Finding the pressure that gives LaYGa4Pt4 (P4mm) a target volume per atom

I look for the pressure that gives LaYGa4Pt4 (P4mm) a volume per atom of 18.0 Å³, within 0.1 Å³. Method: PBEsol, run in the unnamed code. I have no settings other than 0, 4, 8, 12 and 16 GPa to work with.

Starting point 12 GPa. Result: 17.2 Å³.

So far the result is too low. I know that pressure lowers the volume per atom. That points to 4 GPa, and there I got 18.0 Å³. This is close enough to 18.0 Å³. The search ends after two runs.